Determination of the biaxial strain in the (0001) plane at which ZrHfNbN3 (P-3m1) attains a given mean nearest-neighbour distance

The mean nearest-neighbour distance of ZrHfNbN3 (P-3m1) is to be brought to 2.226 Å, with a tolerance of 0.002 Å, by varying the biaxial strain in the (0001) plane. All values are obtained from PET-OMat-S calculations in UPET. The settings at which a calculation may be performed are restricted to -3, -1.5, 0, +1.5 and +3 %.

The first run, at 0 %, gives 2.245 Å. The next setting is fixed by the observation that stretching a crystal usually moves its atoms apart. As the present value is too high, the run is made at -1.5 %. It gives 2.236 Å. If the last two points are joined by a straight line, the target is met at roughly -3.2 %. At -3 %, the nearest setting that can be used, the result is 2.227 Å. Since this lies within the tolerance, no further run is needed.